This entry determines the pressure at which the lattice parameter c of NbAl4Mo (P2) reaches 8.3664 Å, within 0.0100 Å, using CHGNet 0.3.0 calculations in the chgnet package. Of all possible settings, only 0, 2.5, 5, 7.5 and 10 GPa are covered by calculations.

The search begins at 0 GPa, with a result of 8.4349 Å. Given that pressure usually shortens the lattice parameters, and that the present result is too high, the search continues with 2.5 GPa. The value there is 8.3709 Å. Here the result is close enough to 8.3664 Å to fall within the tolerance, which ends the search.